# Which shear strain between [001] and [010] gives Zr3Ti2N5 (C2/m) the wanted mean nearest-neighbour distance

To find the shear strain between [001] and [010] that gives Zr3Ti2N5 (C2/m) a mean nearest-neighbour distance of 2.1433 Å within 0.0020 Å, I ran PBEsol calculations in VASP 6.6.1. Settings other than 0, +2.25, +4.5 and +6.75 % cannot be run.

Run one, at 0 %: 2.1605 Å. With the first run at the limit of the range giving a value that was too high, every remaining setting lies on one side of it. Next in line was +2.25 %, which gave 2.1517 Å. A straight line through the last two runs reaches the target at about +4.4 %. The nearest available setting is +4.5 %, which gives 2.1423 Å. That is within the tolerance of the target, so the search ends here.